Matching a wanted effective hole mass within crystals that contain gallium

We seek a crystal among 14 crystals that contain gallium with an effective hole mass of 0.53 mₑ, within 0.07 mₑ. The effective hole mass is computed for one candidate at a time. The calculations use PBEsol in SIESTA 5.4.2. From earlier calculations we have the following minimum direct gaps.

```
candidate	structure	minimum direct gap (eV)
Al2Ga3InN6	Cm	1.87
GaAgSnS4	I-4	1.36
Sc2GaInO6	Cm	3.45
AlGaBP3	Imm2	0.70
ScGa2InO6	P-3m1	2.26
Mg2GaCuSe4	I-42m	0.98
LiGaHg2Te4	I-4	0.59
AlGaSbP	R3m	0.43
BaZrGa2O6	R32	2.47
GaCd2AgS4	Pmn2_1	1.17
Ga2InP3	P3m1	0.96
AlGaHgSe4	I-4	1.51
AlGa2P3	I-4m2	1.68
YAl4GaN6	P3m1	2.59
```

Earlier results for crystals that contain gallium show a pattern. Those with a larger minimum direct gap mostly have a larger effective hole mass. This guides the choice. First candidate: ScGa2InO6, with an effective hole mass of 2.03 mₑ. This is too high. So a crystal with a smaller minimum direct gap comes next. That is AlGaSbP, with a minimum direct gap of 0.43 eV. It gives 0.14 mₑ. The last two results define a straight line. It reaches the target at a minimum direct gap of roughly 0.81 eV. The nearest candidate left is AlGaBP3, at 0.70 eV, which gives 0.28 mₑ. The linear estimate from the last two results is a minimum direct gap of about 1.18 eV. The closest remaining candidate is GaCd2AgS4, with 1.17 eV. Its result is 0.39 mₑ. Draw a straight line through the last two points. It meets the target near a minimum direct gap of 1.77 eV. AlGa2P3 is closest, at 1.68 eV, and yields 0.25 mₑ. This result of AlGa2P3 runs against the guide. So the minimum direct gap is not the only thing that counts. We go on with the search. Since the result falls short of the target, we turn to a larger minimum direct gap and take Al2Ga3InN6, with 1.87 eV, which gives 0.54 mₑ. This crystal meets the target of 0.53 mₑ. The search stops here.